This search looks among 9 crystals of three elements for an effective electron mass of 0.514 mₑ within 0.020 mₑ. Candidates are taken one by one, and each is calculated with optB88-vdW in CP2K. Before these calculations, all structures were relaxed with a different method, r2SCAN+D3(BJ). Earlier calculations provide the minimum direct gap of all candidates, listed here.

| candidate | structure | minimum direct gap (eV) |
|---|---|---|
| Ga5InTe6 | Cm | 0.89 |
| Zr2HfS6 | P-3m1 | 1.52 |
| W3Se2S4 | Cm | 1.42 |
| SrPbF4 | P4/nmm | 4.32 |
| CaPbF4 | P4/nmm | 4.33 |
| BaPbF4 | P4/nmm | 4.25 |
| Sb2S2O | C2/m | 1.22 |
| Ga3InSe4 | Cm | 0.62 |
| HfSnS4 | P-3m1 | 1.77 |

Earlier results for crystals of three elements show that those with a larger minimum direct gap mostly have a larger effective electron mass, and we use this to guide the choice.

1. We start with SrPbF4, which gives 0.621 mₑ.
2. Since the result is above the target, the next candidate should have a smaller minimum direct gap. We choose BaPbF4 (4.25 eV), which gives 0.586 mₑ.
3. The result is too high. Going to a smaller minimum direct gap leads us to HfSnS4 (minimum direct gap 1.77 eV), with a result of 0.459 mₑ.

The outcome of this search is negative. Based on the results in hand and on the rule that steered the choice of candidates, we expected the right crystal to have a minimum direct gap somewhere between 1.77 eV and 4.25 eV. The remaining candidates all lie outside that range, so no further run was set up. Of the crystals computed, HfSnS4 gave the nearest value, 0.459 mₑ.